## A worked search: minimum optical phonon frequency across crystals of space group Cm that contain carbon

The task is to find a crystal with a minimum optical phonon frequency of 65.1 cm⁻¹ among 16 crystals of space group Cm that contain carbon. A result within 5.0 cm⁻¹ counts. We run GFN1-xTB in tblite 0.8.0, one candidate at a time.

The table below lists the volume per atom for each candidate. These values come from earlier calculations.

```
candidate   volume per atom (Å³)
HfSi4C5                    12.17
Si4PbC5                    12.20
Si2Ge3C5                   12.14
Ti5WC3                     12.26
Si3Ge3SnC                  20.31
Ti3VC2N2                    8.95
Si3PbC4                    12.54
Si5PbC6                    12.08
HfTaSi8C10                 12.01
Si4GeC5                    11.46
Si5Ge5PbC                  21.94
Si3SnC4                    11.73
SiSnC8                      7.88
HfTi5C3N3                   9.81
TaSi4C5                    11.80
Si5Ge4SnC2                 18.96
```

We can use a trend seen in crystals of space group Cm that contain carbon. Those with a larger volume per atom mostly have a lower minimum optical phonon frequency.

We begin with Si4GeC5. Its calculated minimum optical phonon frequency is 184.4 cm⁻¹.

Since the value exceeds the target, the next candidate should have a larger volume per atom. This is Si5Ge5PbC, at 21.94 Å³, which yields 50.6 cm⁻¹.

A linear estimate from the last two results points to a volume per atom near 20.80 Å³. The closest remaining candidate is Si3Ge3SnC, with 20.31 Å³. Its result is 60.7 cm⁻¹.

This crystal meets the target, 65.1 cm⁻¹, and we stop after three runs.